### Screening of crystals of space group I-4m2 that contain sulfur for a target c-axis lattice thermal conductivity at 300 K

The task is to identify which of 12 crystals of space group I-4m2 that contain sulfur has a c-axis lattice thermal conductivity at 300 K of 6.1 W/(m K) within 0.4 W/(m K). Candidates are calculated one after another with PBEsol, using VASP 6.6.1. The following table lists the transverse speed of sound of the candidates as determined in earlier calculations.

```
candidate	transverse speed of sound (km/s)
Zn3SeS2	2.63
Hg3TeS2	1.31
Mg3SeS2	2.60
Mg2Zn3SeS4	2.54
Cd3SeS2	1.80
MgZn2Se2S	2.33
Zn2CdSeS2	2.28
Mg3Te2S	1.93
MgHg2S3	1.66
Cd3Te2S	1.62
Zn2CdS3	2.45
Cd2HgSeS2	1.64
```

Among crystals of space group I-4m2 that contain sulfur, earlier results indicate that the c-axis lattice thermal conductivity at 300 K is mostly higher where the transverse speed of sound is higher. This trend was used in selecting candidates. The calculation for Cd2HgSeS2, chosen as the first candidate, gives 1.3 W/(m K). This result is too low, so a crystal with a higher transverse speed of sound is taken next: Zn2CdSeS2, with a transverse speed of sound of 2.28 km/s. It gives 10.2 W/(m K). A straight line through the last two results places the target at a transverse speed of sound of about 1.99 km/s. Of the remaining candidates, Mg3Te2S (1.93 km/s) comes closest and gives 3.7 W/(m K). The search was concluded without a match. The transverse speed of sound required to reach 6.1 W/(m K) was estimated from the preceding results and the guiding rule to lie between 1.93 km/s and 2.28 km/s, but none of the untried candidates has a value in that range. The nearest value, 3.7 W/(m K), was found for Mg3Te2S.